# On the biaxial strain in the (001) plane needed for a given minimum direct gap in BaZr2SnO6 (Pmm2)

For BaZr2SnO6 (Pmm2), the aim is a minimum direct gap of 2.966 eV, within 0.004 eV, and the biaxial strain in the (001) plane needed for it is sought through calculations with PBEsol in the unnamed code. Runs could be performed at -1, -0.5, 0, +0.5 and +1 % and at no other settings.

A first calculation at −0.5 % gives 2.947 eV.

With the result too low and no direction yet known, a second run is made at +0.5 %, giving 2.906 eV.

Drawing a straight line through the last two results puts the target near −0.96 %, so the next run is at −1 %, the closest setting available. It gives 2.966 eV.

That result is within the tolerance, and no further runs were needed.